## Finding the share of In replaced by Al that gives GaIn2Se2S (Cm) a chosen lattice parameter a

For GaIn2Se2S (Cm), the question is which share of In replaced by Al gives a lattice parameter a of 19.83 Å within 0.02 Å. It is answered with PBE+D3(BJ) calculations, run in SIESTA 5.4.2. The choice is limited to 0, 25, 50, 75 and 100 %, since these are the only settings at which runs can be made.

At 100 %, the first run yields 19.24 Å. The first run used a setting at one end of the available range, and its result was too low. Only settings on one side of it remain, so the next run uses 50 %, which gives 19.53 Å. The result approached the target but fell short, so the search continues at 25 %, which gives 19.77 Å. Moving on in the same direction, the next run at 0 % gives 19.83 Å. The result lies within the tolerance, and the search stops here.